This section finds the strain along [0001] under uniaxial stress at which SrCaTeS (R3m) has a transverse strain of 0.272 %, within 0.050 %. The runs use MACE-MPA-0 in MACE. The available runs are limited to -2, -1, +1 and +2 %.

A first run is made at -2 %. The result is 0.531 %. The result so far is too high. Since a crystal that is stretched in one direction usually shrinks across it, the next setting is +1 %. It gives -0.253 %. A linear estimate from the last two runs puts the target near -1.0 %. The closest available setting is -1 %, which gives 0.261 %. The result is close enough to the target. The search took three runs.

For reference, the runs are listed below in the order in which they were made.

```
strain (%)  transverse strain (%)
-2                          0.531
1                          -0.253
-1                          0.261
```